To identify a crystal with a mean nearest-neighbour distance of 2.111 Å (tolerance 0.030 Å) among 11 crystals of three elements, candidates were calculated sequentially with SevenNet-l3i5+D3(BJ) in SevenNet 0.13.0.

For all candidates the mean atomic mass is available in advance:

| candidate | structure | mean atomic mass (u) |
|---|---|---|
| Mg2PI | R3m | 52 |
| Al2SeS | P-6m2 | 41 |
| Zn4CdS5 | P3m1 | 53 |
| CdGeAs2 | I-42d | 84 |
| YAlN2 | P3m1 | 36 |
| Zr2HfSe6 | C2/m | 93 |
| Sc4AlN5 | R-3m | 28 |
| GaInAs2 | P3m1 | 84 |
| BiSb5Te9 | Cm | 131 |
| GaNO4 | I-4 | 25 |
| GaInTe2 | P-6m2 | 110 |

In earlier results for crystals of three elements, mean atomic mass and mean nearest-neighbour distance mostly increase together. Candidates are chosen accordingly.

The first candidate is Al2SeS. Its mean nearest-neighbour distance comes out as 2.385 Å. Since the value is above the target, GaNO4 is chosen next for its lower mean atomic mass of 25 u. It yields 1.468 Å. A linear estimate from the last two results gives a mean atomic mass of roughly 36 u. The closest remaining candidate is YAlN2 (36 u), with a result of 1.978 Å. The search ends without a match. Based on the results so far and the selection rule, the wanted crystal should have a mean atomic mass between 36 u and 41 u, but none of the remaining candidates falls in that range. The closest result was that of YAlN2, at 1.978 Å.